For Sb2Te2Se (R-3m), the aim was to find the biaxial strain in the (0001) plane at which the mean nearest-neighbour distance came to 2.983 Å, to within 0.002 Å. This was done by calculations with LDA, using CP2K. No settings other than -2, -1, 0, +1 and +2 % could be used for the runs.

The first run, at 0 %, gave 2.974 Å. The value obtained so far was too low. Since stretching a crystal usually moves its atoms apart, the next run used +2 %, which gave 2.994 Å. A straight line through the last two runs reached the target at about +0.9 %. The nearest available setting was +1 %, which gave 2.984 Å. This result met the target of 2.983 Å within the tolerance, which ended the search after three runs.